## Searching over the biaxial strain in the (111) plane for a target band gap in CsRbPtI6 (F-43m)

For CsRbPtI6 (F-43m), which biaxial strain in the (111) plane gives a band gap of 0.266 eV, to within 0.005 eV? Calculations with AM05, run in SIESTA, will tell us. Before these calculations, all structures were relaxed using r2SCAN. The set of available settings is limited to -2.4, -1.6, -0.8 and 0 %.

The first run, at 0 %, gives 0.367 eV. At the extreme setting the value is too high. With no setting further out to try, the search has to continue on the opposite side, and -1.6 % is the next candidate. Its result is 0.298 eV. A linear estimate from the last two runs puts the target at about -2.34 %. The nearest setting we can use is -2.4 %, giving 0.263 eV. The target of 0.266 eV is met within the tolerance, and the search ends here.